In this section I look for the biaxial strain in the (001) plane that brings the volume per atom of Al4CoNiRu2 (Cmmm) to 12.310 Å³, within 0.020 Å³, with calculations done in VASP at the r2SCAN level. Only the settings -3, -2, -1 and 0 % were available for the runs.

A first run was made at -2 % and gave 12.184 Å³. It is known that stretching a crystal usually gives it more volume. As the current value was too low, this pointed towards 0 %, and that run returned 12.463 Å³. A straight line through the last two runs reaches the target at about -1.1 %, so the next run was made at the nearest available setting, -1 %, which gives 12.320 Å³. As this falls within the allowed deviation from 12.310 Å³, the search stopped here, having taken three runs in total.